### Target substitution energy among gold-doped crystals

Search over 9 gold-doped crystals for a substitution energy of 5.29 eV within 0.20 eV. Method: PBEsol in VASP 6.6.1, one candidate per run. The table lists the change in volume per atom of every candidate, as known from earlier calculations.

| candidate | crystal structure | defect | change in volume (%) |
|---|---|---|---|
| LiNbO3 | R3c | Au-doped, cell of 40 atoms | 2.8 |
| Zn5SeS4 | Cm | Au-doped, cell of 30 atoms | 0.6 |
| MgZnGe2O6 | R3 | Au-doped, cell of 40 atoms | 2.2 |
| Pt2Si | I4/mmm | Au-doped, cell of 24 atoms | 1.0 |
| CdS | wurtzite | Au-doped, cell of 36 atoms | −0.8 |
| Al3Ag | C2/m | Au-doped, cell of 36 atoms | 0.1 |
| YRh2Si2 | I4/mmm | Au-doped, cell of 25 atoms | 0.8 |
| Al2O3 | R-3c | Au-doped, cell of 40 atoms | 3.2 |
| Co3IrSi3Ge | R3 | Au-doped, cell of 32 atoms | 1.1 |

For gold-doped crystals, earlier results link a larger change in volume per atom mostly to a higher substitution energy. The next candidate is picked accordingly.

Au-doped Pt2Si comes first and yields 1.32 eV.

The result is too low. Au-doped Al2O3, with the larger change in volume per atom of 3.2 %, follows and gives 10.27 eV.

The last two results, joined by a straight line, point to a change in volume per atom near 2.0 %. Au-doped MgZnGe2O6, at 2.2 %, comes nearest and gives 5.06 eV.

Too low, hence Au-doped LiNbO3, with change in volume per atom 2.8 %, which is larger. It gives 5.52 eV.

After four runs, the search ends without a match for 5.29 eV. By the results and the guiding rule, the change in volume per atom should fall between 2.2 % and 2.8 %. No untried candidate has a change in volume per atom there. The nearest result was that of Au-doped LiNbO3, at 5.52 eV.